Calculations in SIESTA with LDA give the mean nearest-neighbour distance of one candidate at a time. The search covers 13 crystals of four elements. The target is 2.4142 Å, within 0.0300 Å. Known beforehand is the mean atomic mass of each candidate:

\begin{tabular}{lrr}
\hline
candidate & structure & mean atomic mass (u) \\
\hline
Rb2TaNbO6 & Fm-3m & 54.1 \\
NbWN2Cl2 & Cm & 62.6 \\
LiZnPS4 & I-4 & 33.1 \\
Zn3CdHgS5 & R3m & 66.9 \\
AlGaCu2Se4 & I-4 & 67.5 \\
ReMo2SeS5 & Cm & 68.6 \\
SnPb4Te2S3 & I4mm & 129.9 \\
AlGa2In2As5 & P1 & 77.1 \\
NbMoSe2S2 & P-6m2 & 68.5 \\
NaSiGeN3 & Cm & 27.6 \\
AlGa6InO12 & P1 & 37.6 \\
BaCdW2O8 & I-4 & 62.1 \\
BaAlAgH6 & F-43m & 30.9 \\
\hline
\end{tabular}

For crystals of four elements, earlier results help. When the mean atomic mass is higher, the mean nearest-neighbour distance is mostly larger as well. The choice follows this trend.

First up: LiZnPS4, with a mean nearest-neighbour distance of 2.1413 Å.

Too low. We move to a higher mean atomic mass and pick Rb2TaNbO6 (54.1 u). The result is 2.1606 Å.

This falls short. A higher mean atomic mass should help, so AlGa2In2As5 is tried. Its mean atomic mass is 77.1 u, its result 2.4817 Å.

The linear estimate is a mean atomic mass of about 72.3 u. Nearest among the rest is ReMo2SeS5, with 68.6 u. Its result is 2.3982 Å.

The result matches 2.4142 Å within the tolerance. The search among the crystals stops here.